The task is to find, among 13 crystals of three elements, one with a maximum zone-centre phonon frequency without LO shift of 437 cm⁻¹, to within 30 cm⁻¹. Each candidate is calculated separately with PET-OMAD-S in UPET. For each candidate, the mean nearest-neighbour distance is already known from previous calculations:

| candidate | structure | mean nearest-neighbour distance (Å) |
|---|---|---|
| GaInO2 | R-3m | 2.069 |
| NbMoSi | Fmmm | 2.556 |
| NbSiC2 | R3m | 1.954 |
| NaAgTe | P4/nmm | 2.981 |
| LiTi2N3 | Cmcm | 1.930 |
| TaW2C | R-3m | 2.315 |
| SrAu2Si2 | I4/mmm | 2.640 |
| TaGaNi2 | Heusler | 2.557 |
| W2GeSn3 | Cm | 2.766 |
| CaMoO4 | I4_1/a | 1.887 |
| ScBN2 | P-4m2 | 1.768 |
| K2PdC2 | P-3m1 | 2.095 |
| WMoC2 | P-3m1 | 2.193 |

Within crystals of three elements, the maximum zone-centre phonon frequency without LO shift has mostly been lower where the mean nearest-neighbour distance is larger, according to earlier results. This rule, limited to crystals of three elements, steers the choice of candidates. The first candidate is SrAu2Si2, with a maximum zone-centre phonon frequency without LO shift of 387 cm⁻¹. Since the result lies below the target, we turn to a crystal with a smaller mean nearest-neighbour distance. This is TaGaNi2, at 2.557 Å, and it gives 198 cm⁻¹. The result for TaGaNi2 moved away from the target, against the rule of thumb, so the mean nearest-neighbour distance is not all that counts. The search continues. Since the result lies below the target, we turn to a crystal with a smaller mean nearest-neighbour distance. This is TaW2C, at 2.315 Å, and it gives 613 cm⁻¹. A linear estimate from the last two results places the target near a mean nearest-neighbour distance of 2.418 Å. The closest remaining candidate is NbMoSi, at 2.556 Å. It gives 435 cm⁻¹. This is close enough to 437 cm⁻¹, so this crystal is the answer to the search.